## Pressure as a control on the lattice parameter c of PdTe2 (CdI2 type)

We ask at which pressure the lattice parameter c of PdTe2 (CdI2 type) reaches 5.05 Å, within 0.01 Å, and answer with PBE calculations in CP2K. We restrict the search to 0, 1.5, 3 and 6 GPa, since these are the only settings at which a run is possible.

The first run, at 1.5 GPa, gives 5.23 Å.

The value so far is too high. Since pressure usually shortens the lattice parameters, we move to 6 GPa, which gives 5.05 Å.

With this value inside the tolerance, the search is complete after two runs.